Search over pressure for the mean nearest-neighbour distance of KI (rock salt)

KI (rock salt), mean nearest-neighbour distance. Want 3.27 Å, within 0.01 Å. Will scan pressure. PBEsol calculations in Quantum ESPRESSO. We can compute at 0, 1, 2, 3 and 4 GPa and at no other settings.

First run at 0 GPa: 3.49 Å. The result is too high. From physics, pressure usually brings the atoms closer together. So the search goes to 1 GPa. It gives 3.42 Å. By a straight line through the last two points, the target lies at about 3.1 GPa. The run at 3 GPa, the closest setting available, gives 3.31 Å. A line through the last two points hits the target near 3.7 GPa. Closest option is 4 GPa. Got 3.27 Å. That is within the tolerance. We stop here.